Setting the mean nearest-neighbour distance of ZrTi3Si8 (C222) through the choice of biaxial strain in the (001) plane

The aim is the biaxial strain in the (001) plane that brings the mean nearest-neighbour distance of ZrTi3Si8 (C222) to 2.5415 Å, within 0.0010 Å. Calculations with PET-OMAD-S in UPET 0.3.1 answer this. The accessible settings are limited to 0, +0.5, +1 and +1.5 %.

The first run, at +1 %, gives 2.5568 Å.

The result is too high. It is known that stretching a crystal usually moves its atoms apart, which points to +0.5 %. The run at +0.5 % gives 2.5488 Å.

From a straight line through the last two results, the target lies at about +0.04 %. We run at 0 %, the nearest setting available, and obtain 2.5408 Å.

The result matches the target of 2.5415 Å within tolerance, and no further runs are needed.

Below, each run is listed in the order in which it was carried out.

| strain (%) | mean nearest-neighbour distance (Å) |
|---|---|
| 1 | 2.5568 |
| 0.5 | 2.5488 |
| 0 | 2.5408 |